Among 10 films with (10-11) faces, which has a surface energy of 2.1 J/m², within 0.1 J/m²? To find out, we calculated the surface energy of one candidate at a time with EAM in LAMMPS 22 Jul 2025.

Earlier calculations give the mean nearest-neighbour distance of every candidate. These values are collected in the table below.

```
candidate,crystal structure,film,mean nearest-neighbour distance (Å)
Ni2Pt(10-11),P-3m1,10.7 Å,2.47
AlAu4(10-11),R-3m,7.7 Å,2.75
Al4Ag(10-11),R-3m,7.5 Å,2.76
Pd2Pt3(10-11),R-3m,4.8 Å,2.59
NiCu4(10-11),R-3m,6.5 Å,2.47
FeNi2Pt2(10-11),R-3m,9.1 Å,2.49
AgAu(10-11),R-3m,7.5 Å,2.77
Fe2Ni3(10-11),R-3m,8.5 Å,2.43
MgAl2(10-11),P-3m1,7.6 Å,2.88
Ag6Au7(10-11),R-3m,13.9 Å,2.73
```

In earlier results for films with (10-11) faces, the mean nearest-neighbour distance and the surface energy mostly move in opposite directions, so that a larger mean nearest-neighbour distance goes with a lower surface energy. We use this to pick candidates.

The search begins with AlAu4(10-11). Its surface energy is 1.1 J/m². This is too low, so the next candidate should have a smaller mean nearest-neighbour distance. We chose FeNi2Pt2(10-11), with a mean nearest-neighbour distance of 2.49 Å, which gives 2.2 J/m². This crystal therefore meets the requirement, and no further candidates need to be calculated.